The aim is to find the biaxial strain in the (0001) plane at which Ge3N4 (P6_3/m) has a band gap of 3.999 eV, within 0.020 eV. Each run is an HSE06@PBE calculation in GPAW. Before these calculations, the structures had been relaxed with PBEsol. Only -3.6, -2.4, -1.2 and 0 % are possible as settings for the runs.

At 0 %, the first value is 3.600 eV.

The first run used a setting at one end of the range, and its result was too low. Only settings on one side of it remain. The next run uses −1.2 % and gives 3.813 eV.

A straight line through the last two points crosses the target at about −2.2 %. Of the available settings, −2.4 % is nearest. It gives 3.936 eV.

That step went the right way, though not far enough. A run at −3.6 %, further in the same direction, gives 3.997 eV.

This is within the tolerance, and the search ends after four runs.